# Tuning the transverse strain of Ge2Sb2Te5 (P-3m1) by strain along [11-20] under uniaxial stress

Using SIESTA 5.4.2 with LDA, I determine at which strain along [11-20] under uniaxial stress the transverse strain of Ge2Sb2Te5 (P-3m1) is 0.29 %, to within 0.05 %. The protocol allows runs at -1.5, -0.75, +0.75 and +1.5 % and at no other settings.

I start at -1.5 %. The result is 0.57 %. The last run left the value too high. Given that a crystal that is stretched in one direction usually shrinks across it, the next setting should be -0.75 %. With it I get 0.28 %. This is within the tolerance, so I stop here.